Adjusting the biaxial strain in the (11-20) plane to set the volume per atom of LaYO3 (P3m1)

In this section, the biaxial strain in the (11-20) plane was sought at which the volume per atom of LaYO3 (P3m1) reached 14.971 Å³ to within 0.040 Å³. The runs were made with PBE in VASP 6.6.1. Only the settings -3.6, -2.4, -1.2 and 0 % were open to calculation.

At 0 %, the first calculation yielded 15.221 Å³. The value obtained so far was too high. Since stretching a crystal usually gives it more volume, the next run used −1.2 %, which gave 15.042 Å³. Moving further in the same direction, to −2.4 %, gave 14.865 Å³, since the last step had not gone far enough. Although the target of 14.971 Å³ lay between the results of the adjacent settings −2.4 % and −1.2 %, neither result fell within the tolerance. −1.2 % came closest, giving 15.042 Å³. Interpolating linearly between the two results, the target would have been reached at about −1.7 %.